Using PBEsol in the unnamed code, we calculate the Debye temperature of 11 crystals of space group P2/m one by one until one comes within 20.00 K of 267.12 K. For each candidate, the volume per atom is already known from earlier calculations:

\begin{tabular}{lr}
\hline
candidate & volume per atom (Å³) \\
\hline
ZrHfMo2N4 & 10.78 \\
ReW3 & 15.42 \\
BaSrMg4Sb4 & 30.61 \\
Al5Co & 14.34 \\
TiTaNb2C4 & 10.73 \\
HfNbMo2N4 & 10.43 \\
Li2YSbSe4 & 22.36 \\
ZrVMo2 & 15.96 \\
TiTaMo2 & 15.91 \\
Al4Co3Ni2Ru3 & 11.90 \\
LaLuF6 & 15.58 \\
\hline
\end{tabular}

For crystals of space group P2/m, earlier results suggest that the volume per atom and the Debye temperature tend to move in opposite directions: a larger volume per atom mostly means a lower Debye temperature. That guides which candidate to try.

The first candidate is Al5Co, and its Debye temperature comes out as 553.56 K.

That is too high. The next candidate, Li2YSbSe4, has a larger volume per atom (22.36 Å³) and gives 270.38 K.

This crystal meets the target of 267.12 K within the tolerance, and the search ends.